# Searching crystals of space group R-3 for a crystal of given elastic constant C44

The task is to find which of 8 crystals of space group R-3 reaches an elastic constant C44 of 28.92 GPa ±2.00 GPa. Candidates are run one by one with PBEsol in GPAW.

Earlier calculations give the volume per atom of each candidate:

```
candidate  volume per atom (Å³)
GePbB2O6                  11.03
CaMgSi2O6                 11.26
ZrCu2WO6                  11.14
HfZnO3                    11.48
MgTiSe3                   21.67
LiNbS3                    18.99
MgTiS3                    18.74
Al6Ru                     14.95
```

Earlier results for crystals of space group R-3 show that a larger volume per atom mostly goes with a lower elastic constant C44, which guides the choice here.

1. GePbB2O6 goes first and gives an elastic constant C44 of 42.32 GPa.
2. Too high. A larger volume per atom should help, so HfZnO3 (11.48 Å³) comes next and yields 29.45 GPa.

This crystal fits, so the search stops.